Biaxial strain in the (10-10) plane as a control parameter for the density of WMoN2 (P3m1)

For WMoN2 (P3m1), the biaxial strain in the (10-10) plane is varied until the density comes within 0.010 g/cm³ of 12.928 g/cm³, with each setting calculated in UPET 0.3.1 at the PET-OMAD-S level. Calculations can be performed only at -1.5, -1, -0.5 and 0 %.

At 0 %, a value of 12.864 g/cm³ is obtained in the first run. The next setting is −0.5 %, since the value so far is too low and stretching a crystal usually lowers its density. The run with −0.5 % returns 12.934 g/cm³.

This result is accepted as within the tolerance, and the search is concluded. If the results are interpolated, a value of exactly 12.928 g/cm³ corresponds to a setting of about −0.457 %.